# Ga2TeSe (P-6m2): strain along [11-20] under uniaxial stress required for a target band gap

We seek the strain along [11-20] under uniaxial stress at which the band gap of Ga2TeSe (P-6m2) reaches 0.20 eV within 0.01 eV, using calculations with PBE+D3(BJ) in GPAW 26.7.0. Calculations are available only at -2.4, -1.6, -0.8 and 0 %.

The calculation at -0.8 % comes first and gives 0.25 eV.

This exceeds the target, and a single point does not show which way to move. A run at -2.4 % gives 0.38 eV.

A straight line through the last two runs reaches the target at about -0.18 %. The nearest available setting, 0 %, gives 0.19 eV.

This lies within tolerance, so the search stops after three runs.